For CuAsS (Pnma), we searched for the thickness of a film with (100) faces that brings the mean nearest-neighbour distance to 2.220 Å, allowing a deviation of 0.002 Å, using PBEsol as implemented in the unnamed code. Runs are available at 5.6, 11.3, 16.9 and 22.5 Å and at no other settings.

The first run, at 11.3 Å, gives 2.236 Å. The value lies above the target. With only one point we cannot tell the direction, so we tried 16.9 Å next and obtained 2.244 Å.

This was a step in the wrong direction. Going to the other side instead, at 5.6 Å, gives 2.219 Å. This is within the tolerance of the target value, so the search ends here after three runs.